The objective was a transverse speed of sound of 1.8 km/s, within 0.1 km/s, from one of 9 crystals that contain palladium. Candidates were calculated one after another in UPET 0.3.1 with PET-OMAD-S.

The volume per atom of each candidate was already known from earlier calculations and is listed below.

| candidate | structure | volume per atom (Å³) |
|---|---|---|
| PdIr | P4/mmm | 14.2 |
| CaPd2 | cubic Laves | 18.3 |
| PdSn2 | fluorite | 22.3 |
| MgPdF6 | R-3 | 12.3 |
| BePd | CsCl type | 11.0 |
| LiPd2Si | Heusler | 12.6 |
| Ca2CdPd2 | Immm | 22.0 |
| Pd3Pb | Cu3Au type | 16.5 |
| PdSi4 | Ccce | 15.0 |

Among crystals that contain palladium, earlier data showed volume per atom and transverse speed of sound mostly moving in opposite directions: a larger volume per atom usually meant a lower transverse speed of sound. Candidates were picked accordingly.

The first candidate was PdSi4, with a transverse speed of sound of 3.3 km/s. To bring the value down, a larger volume per atom was needed. PdSn2, at 22.3 Å³, was calculated and returned 1.3 km/s. The last two results, joined by a straight line, indicated a volume per atom of roughly 20.5 Å³. The next candidate was Ca2CdPd2 (22.0 Å³), giving 2.0 km/s. The search was closed after three runs with no crystal found. The guiding rule and the results placed the required volume per atom between 22.0 Å³ and 22.3 Å³. No remaining candidate had a volume per atom in that interval. The nearest value recorded was 2.0 km/s, for Ca2CdPd2.